### Searching crystals of space group R3m for a target mean nearest-neighbour distance

Which of 10 crystals of space group R3m has a mean nearest-neighbour distance of 2.50 Å, within 0.03 Å? We calculate the mean nearest-neighbour distance with LDA in SIESTA, one candidate at a time.

For every candidate, the mean atomic mass is known in advance:

| candidate | mean atomic mass (u) |
|---|---|
| TaNbCN | 75.0 |
| TaS2 | 81.7 |
| GeBi2Te4 | 143.0 |
| Hf2Ti2MoN5 | 61.9 |
| Al2In3As3P2 | 68.5 |
| AlBiO3 | 56.8 |
| AlGaIn2AsP3 | 61.8 |
| SnTeS | 92.8 |
| Cd2TeSe | 107.8 |
| SrLi3AuSb2 | 78.4 |

In crystals of space group R3m, a higher mean atomic mass usually comes with a larger mean nearest-neighbour distance, according to earlier results. The search relies on this.

We start with SrLi3AuSb2. Its mean nearest-neighbour distance comes out as 2.75 Å.

Since the value is too high, we choose AlBiO3, whose mean atomic mass is lower at 56.8 u. Its result is 1.95 Å.

From a straight line through the last two points, the target falls at a mean atomic mass of about 71.7 u. We take Al2In3As3P2 (68.5 u), the nearest one left, and get 2.48 Å.

This is the crystal sought. The search takes three runs in all.